The pressure at which KLaHf2O6 (Amm2) reaches a set lattice parameter b

The lattice parameter b of KLaHf2O6 (Amm2) depends on the pressure. The aim is a value of 5.700 Å, within 0.004 Å. The runs use PBEsol in VASP. Calculations are available only at 0, 2, 4 and 8 GPa.

At 2 GPa, the first run gives 5.724 Å. A result that is too high calls for a change of setting. The change is chosen because pressure usually shortens the lattice parameters. 4 GPa is taken next. It yields 5.702 Å. The tolerance is met. The search took two runs in total.